**Tuning the mean nearest-neighbour distance of TaCd2BiO6 (R-3) by biaxial strain in the (0001) plane**

To see at which biaxial strain in the (0001) plane TaCd2BiO6 (R-3) attains a mean nearest-neighbour distance of 2.0712 Å, within 0.0005 Å, we run a sequence of calculations with MACE-MPA-0 in MACE. The calculations are limited to a fixed set of settings, namely -3, -2, -1 and 0 %, and no values in between are available.

At 0 %, the starting point, the result is 2.0906 Å. The value so far is too high. Since stretching a crystal usually moves its atoms apart, the next setting should lie on the side this indicates, and so we take −1 %, which gives 2.0816 Å. From a linear estimate based on the last two runs, the target should lie near −2.2 %. The run at −2 %, as close as the settings allow, gives 2.0728 Å. The step helped but fell short, so we push on to −3 %, which yields 2.0715 Å. With this the target of 2.0712 Å is reached within the tolerance, and the search ends after four runs.

For reference, all of these runs are collected here in the order they were carried out.

```
strain (%)  mean nearest-neighbour distance (Å)
0                                        2.0906
−1                                       2.0816
−2                                       2.0728
−3                                       2.0715
```